The task is to find the strain along [0001] under uniaxial stress at which the volume per atom of CaAl2GaAs (P3m1) reaches 22.239 Å³, to within 0.020 Å³. Calculations with PBE in GPAW 26.7.0 are used to answer it. Only the settings -3, -2, -1 and 0 % are available for calculation.

Starting at -2 %, the value obtained is 22.188 Å³.

The value so far is too low. Since stretching a crystal usually gives it more volume, the next setting is -1 %, on the side this indicates. It gives 22.306 Å³.

The bracketing settings -2 % and -1 % are neighbours, and neither brings the result within tolerance of the target, which is 22.239 Å³. Of the two, -2 % is closer, at 22.188 Å³. A linear fit between them meets the target at approximately -1.6 %.